Minimum direct gap as a selection criterion for crystals that contain antimony

The task is to find, among 15 crystals that contain antimony, one with a minimum direct gap of 1.208 eV ± 0.100 eV. The candidates are calculated one after another with HSEsol in VASP. The structures were not relaxed with the method used here but were obtained earlier with PBEsol. Known mean atomic masses of the candidates:

\begin{tabular}{lrr}
\hline
candidate & structure & mean atomic mass (u) \\
\hline
NaLi2Sb & Heusler & 40 \\
AlGa3SbP3 & R3m & 56 \\
Al4Sb3As & P-43m & 69 \\
K2HfSb2S6 & P-3 & 63 \\
Ca4SbPO & I4mm & 47 \\
GaAlSb2 & P-4m2 & 85 \\
In3Sb2As & I-4m2 & 110 \\
IrSbSe & Pca2\_1 & 131 \\
Ta2SbAsO8 & P1 & 57 \\
ScSbSe3 & Cc & 81 \\
SbO2 & C2/c & 51 \\
GaInSb2 & R3m & 107 \\
Sb2TeSeS & P2\_1/m & 96 \\
Ga3SbP2 & I-4m2 & 65 \\
Na6BiSb & P-6m2 & 59 \\
\hline
\end{tabular}

For crystals that contain antimony, earlier results suggest that a higher mean atomic mass usually comes with a smaller minimum direct gap, so the choice follows that trend.

The calculation for Sb2TeSeS, the first candidate, gives a minimum direct gap of 0.446 eV.

Since the value falls short of the target, we turn to a crystal with a lower mean atomic mass, ScSbSe3 (81 u). Its result is 1.267 eV.

This matches the target of 1.208 eV within the tolerance. The crystal sought has been found.